## Screening crystals of space group Cm by density

Which of 13 crystals of space group Cm has a density of 3.4 g/cm³, within 0.3 g/cm³? We calculate the density with r2SCAN in VASP 6.6.1, one candidate at a time.

The table below lists the mean atomic mass of each candidate, which is already known.

```
candidate,mean atomic mass (u)
ZnPb3Se2S2,113.6
Ga2SbP,73.0
Mg3CdSe4,62.7
In5As2P3,81.7
MgZn2S3,41.9
Pb6Te3SeS2,147.4
Ge3C5,34.7
AlGaO3,28.9
MgHg7O8,97.3
Si5C7,18.7
Pt3W2Ge,170.9
Ge4Sn3Te6Se,106.5
BaSr3Sn2O8,54.7
```

The choice of candidate is guided by earlier results for crystals of space group Cm, in which a higher mean atomic mass mostly came with a higher density. First, we calculate Pt3W2Ge. The result is 18.6 g/cm³. That is too high. Moving to a lower mean atomic mass, we take Si5C7, whose mean atomic mass is 18.7 u. Its result is 3.2 g/cm³. Since this is close enough to 3.4 g/cm³, we have found the crystal and stop here after two runs.